### Biaxial strain in the (010) plane needed for a chosen band gap in Mg6ZnCdO8 (P2/m)

At which biaxial strain in the (010) plane does the band gap of Mg6ZnCdO8 (P2/m) reach 4.340 eV, within 0.008 eV? Calculations with HSE06@PBE in GPAW are used to find out. The structures used here had been relaxed beforehand with a different method, r2SCAN. For this, the options are 0, +0.5, +1 and +1.5 %, with nothing outside that list.

First up is 0 %, giving 4.389 eV. Run one used an extreme setting, and its value was too high. That leaves settings on one side only, and +1 % comes next, giving 4.294 eV. The last two runs, joined by a straight line, suggest about +0.52 %. At +0.5 %, the nearest setting on offer, the result is 4.342 eV. That is within tolerance of the target, so the search stops here after three runs.

For reference, the runs described so far are collected below in the order in which they were made.

| strain (%) | band gap (eV) |
|---|---|
| 0 | 4.389 |
| 1 | 4.294 |
| 0.5 | 4.342 |